# Selecting from crystals of space group R3m on the basis of minimum direct gap

To find which of 12 crystals of space group R3m reaches a minimum direct gap of 0.479 eV within 0.070 eV, calculations with PBEsol in GPAW are made candidate by candidate. Prior to the calculations, PBE+D3(BJ) was used to relax the crystal structures.

Listed below is the mean atomic mass of every candidate, which is known in advance.

```
candidate  mean atomic mass (u)
MoTeSe                   100.84
LuAgPF                    83.20
WTeS                     114.50
LuAgNF                    78.96
MoS2                      53.36
GaInSe2                   85.62
BiSbTeSe2                123.26
Al2SeS                    41.25
BiSbS3                    85.38
InBiTeSe2                121.87
MoTeS                     85.20
AlGaO3                    28.94
```

The choice is guided by earlier results for crystals of space group R3m: in these, a higher mean atomic mass mostly comes with a smaller minimum direct gap. The first candidate is Al2SeS, and its minimum direct gap comes out as 2.346 eV. Too high a result calls for a higher mean atomic mass, and BiSbTeSe2, with 123.26 u, gives 0.274 eV. On a straight line through the two latest results, the target lies near a mean atomic mass of 115.15 u. Among the remaining candidates, WTeS (114.50 u) is closest and yields 1.649 eV. A straight line through the last two results puts the target at a mean atomic mass of about 121.95 u. Of those left, InBiTeSe2 comes nearest (121.87 u), and it gives 1.082 eV. No crystal was found. According to the guiding rule and the values computed so far, the wanted structure should have a mean atomic mass between 121.87 u and 123.26 u, but no untried candidate has a value in that range. The closest result was the 0.274 eV obtained for BiSbTeSe2.